**A hunt through crystals of space group Pca2_1 for a given lattice parameter a**

Can one of 16 crystals of space group Pca2_1 reach a lattice parameter a of 6.6709 Å? A match within 0.0600 Å counts. We test candidates one after another with PBEsol, run in VASP 6.6.1. The table below gives the mean atomic mass of each candidate, which is known in advance.

```
candidate  mean atomic mass (u)
InAlN2                       42
CdSnO3                       56
ZrSe2                        83
ScAlN2                       25
GaAlN2                       31
PdPtTe4                     135
CdHgS2                       94
NaGeNO                       31
PdPtSe4                     103
BeSiN2                       16
MgSnO3                       38
LiSnNO                       39
ZrS2                         52
LiGeNO                       27
IrSbS                       115
SnPbO3                       75
```

Earlier results give a useful hint, at least for crystals of space group Pca2_1. The mean atomic masses and lattice parameters a mostly move together. So a candidate with a higher mean atomic mass likely has a larger lattice parameter a. CdHgS2 comes first. It gives 7.1860 Å. Too high. CdSnO3 has a lower mean atomic mass, namely 56 u, so it comes next. It gives 5.4097 Å. Draw a straight line through the last two points. It reaches the target at a mean atomic mass of roughly 83 u. ZrSe2, at 83 u, is the closest match left. It gives 6.6741 Å. So the search has found its crystal. It took three runs.